We want to find the pressure at which Ba3Ti2SnO9 (Cmmm) has a band gap of 2.78 eV, within 0.01 eV. The runs are done with r2SCAN in VASP. Keep in mind that calculations are available only at 0, 2.5, 5 and 10 GPa, so the answer has to be one of these settings.

The first run, at 0 GPa, gives 2.69 eV. A value that is too low at an extreme setting leaves only one direction open. Accordingly, 5 GPa was examined next, and it gave 2.78 eV. At 5 GPa we obtain 2.78 eV, which is close enough to 2.78 eV. The search took two runs.